We ask which of 9 crystals of space group Cm has a band gap of 1.773 eV, within 0.090 eV. The band gap is calculated with SCAN in GPAW 26.7.0, one candidate at a time. The structures used here had previously been relaxed with r2SCAN. The table below lists the mean atomic mass of each candidate, which is already known.

| candidate | mean atomic mass (u) |
|---|---|
| ScAl2B5As8 | 47.0 |
| TaNbW2Si5 | 86.9 |
| Al5AsP4 | 33.4 |
| Ga5AsP4 | 54.7 |
| TaNbAl2O8 | 38.0 |
| In5AsP4 | 77.3 |
| ZnCd3S4 | 66.4 |
| CaMg2CdSe4 | 64.6 |
| Zn2Al3InO8 | 32.5 |

Among crystals of space group Cm, a higher mean atomic mass has mostly gone together with a smaller band gap in earlier results, and the search makes use of this.

The first candidate is Zn2Al3InO8, and its band gap comes out as 2.732 eV. This is too high, so a crystal with a higher mean atomic mass is chosen next: Ga5AsP4, with a mean atomic mass of 54.7 u. It gives 1.745 eV. That crystal meets the target within the tolerance, so the search concludes here, having taken two runs.